A worked search through crystals that contain copper for a given maximum zone-centre phonon frequency without LO shift

Among 11 crystals that contain copper, the one with a maximum zone-centre phonon frequency without LO shift of 199 cm⁻¹ is to be found, to within 10 cm⁻¹. The candidates are calculated one at a time in CP2K with PBE+D3(BJ). For all candidates, the mean atomic mass is known in advance. It is given in the table below.

```
candidate   structure  mean atomic mass (u)
CuSe           P4/nmm                    71
CdCu2SnSe4      I-42m                    84
GaCu2BSe4         I-4                    65
GaCuBr4          P2/m                    75
CuAuSn8          C222                   121
LiCu2          P6/mmm                    45
CuBiO3           R-3c                    64
LaZnCu           Imm2                    89
ZnAlCuBi2        Pmmm                   115
Al3Cu          I4/mmm                    36
CuSn4            Ccce                   108
```

In earlier results for crystals that contain copper, crystals with a higher mean atomic mass mostly showed a lower maximum zone-centre phonon frequency without LO shift. Candidates are therefore picked with this trend in mind. The calculation is first made for CuSe, giving 218 cm⁻¹. The result lies above the target. For this reason GaCuBr4 is taken next, as its mean atomic mass is higher (75 u). A value of 200 cm⁻¹ is obtained. This result lies within the tolerance, and the search among the crystals is stopped here after two runs.